The goal is a crystal with a longitudinal speed of sound of 4.520 km/s, within 0.200 km/s, from among 11 crystals that contain silicon. Each candidate is computed separately using SevenNet-0 in SevenNet. The candidates and their known mean atomic masses are listed here.

| candidate | structure | mean atomic mass (u) |
|---|---|---|
| V5CrSi2 | P-4m2 | 45.4 |
| HfSiSn2O8 | Immm | 47.7 |
| Hf2SiSnO8 | I-4m2 | 52.6 |
| Zr3Ni2PdSi3 | P3m1 | 64.6 |
| NbSi2C3 | P3m1 | 30.9 |
| Si3Ge4Pb | Amm2 | 72.7 |
| Zn2CdCo6Si3 | Cmmm | 56.8 |
| SnSiO4 | Pc | 35.1 |
| Ni2SiGe | Pmn2_1 | 54.5 |
| Si9Ge | I-4 | 32.5 |
| Ni3RuSi4 | Pm | 48.7 |

In earlier results for crystals that contain silicon, the mean atomic mass and the longitudinal speed of sound mostly move in opposite directions: a higher mean atomic mass comes with a lower longitudinal speed of sound. The search uses this. The search starts with Si3Ge4Pb, which gives 3.573 km/s. A value below the target calls for a lower mean atomic mass. The choice is Zn2CdCo6Si3, whose mean atomic mass is 56.8 u, and its result is 5.830 km/s. A linear estimate places the target at a mean atomic mass of about 66.0 u. Among those not yet calculated, Zr3Ni2PdSi3 comes closest with 64.6 u. It yields 5.199 km/s. The search ends without a match. From the results so far and the rule guiding the search, the wanted crystal should have a mean atomic mass between 64.6 u and 72.7 u. None of the untried candidates falls in that interval. The closest result was that of Zr3Ni2PdSi3, at 5.199 km/s.